### Search among crystals that contain oxygen for a target band gap

Among 15 crystals that contain oxygen, one with a band gap of 2.3 eV (tolerance 0.2 eV) is sought. Candidates are calculated one by one using HSE06+D3(BJ) in the unnamed plane-wave code. All structures were first relaxed with PBEsol and then used as input. The known mean atomic mass of each candidate is listed below.

| candidate | structure | mean atomic mass (u) |
|---|---|---|
| Al2O3 | R3m | 20 |
| SrTaNO2 | Ama2 | 63 |
| Mg2SiO4 | P-3m1 | 20 |
| SrTiO3 | I4/mcm | 37 |
| HfSnO4 | P-4m2 | 60 |
| Mg2CdHg3O6 | R3 | 72 |
| ZrTiGe2O8 | Immm | 34 |
| Ba8As4H2O | I4/mmm | 94 |
| BaCaSn2O6 | I-42m | 51 |
| TiGeO4 | Pmmm | 31 |
| KNbO3 | R3m | 36 |
| TiSnO4 | Pmmm | 38 |
| GdAl2GaO6 | Cm | 38 |
| TaSbO5 | Pm | 55 |
| Ba2ZrTiO6 | Fm-3m | 51 |

Earlier results for crystals that contain oxygen show that those with a higher mean atomic mass mostly have a smaller band gap. This guides the choice of candidates.

Run 1: KNbO3, 3.5 eV. Too high. Moving to a higher mean atomic mass, Ba2ZrTiO6 (51 u) is calculated and yields 3.9 eV. Ba2ZrTiO6 deviates from the expected trend: its value moved away from the target. Mean atomic mass alone does not determine the outcome. Continuing. Since the result is above target, Mg2CdHg3O6 is chosen for its higher mean atomic mass of 72 u. It gives 0.7 eV. Fitting a straight line to the last two results gives a mean atomic mass near 62 u. SrTaNO2, with 63 u, is closest among those left and returns 2.2 eV. The value agrees with 2.3 eV within tolerance, which identifies this crystal as the one being searched for.